# A search for effective electron mass among crystals of four elements

Among 11 crystals of four elements, which one reaches an effective electron mass of 0.339 mₑ, within 0.020 mₑ? Calculations with PBE in VASP go through them one at a time. Here is the band gap for each candidate, taken from earlier calculations.

```
candidate,structure,band gap (eV)
Al2In3BN6,P3m1,0.524
InGaZnO4,R3m,1.096
CsLiICl,R3m,3.664
La2ScAlO6,P-6m2,3.215
Sc2InBN4,P2/m,0.402
Mg8TeSeS6,Pm,1.972
LuYAl2O6,R3,5.274
Ba2MgTeO6,Fm-3m,1.824
LiScAs2O7,C2,3.465
Cd2SeSO8,C2/m,1.981
Ga2Tl2SeS3,Pm,1.015
```

In earlier results for crystals of four elements, a larger effective electron mass mostly came with a larger band gap, so the band gap serves as a guide.

Candidate one is InGaZnO4, and it gives 0.178 mₑ. That is too low, so a crystal with a larger band gap is next: Cd2SeSO8, whose band gap is 1.981 eV. It gives 0.436 mₑ. A straight line through the last two results puts the target at a band gap of about 1.648 eV. Of the crystals left, Ba2MgTeO6 comes nearest, at 1.824 eV, and gives 0.328 mₑ. With 0.328 mₑ, the crystal Ba2MgTeO6 meets the target. That took three runs in total.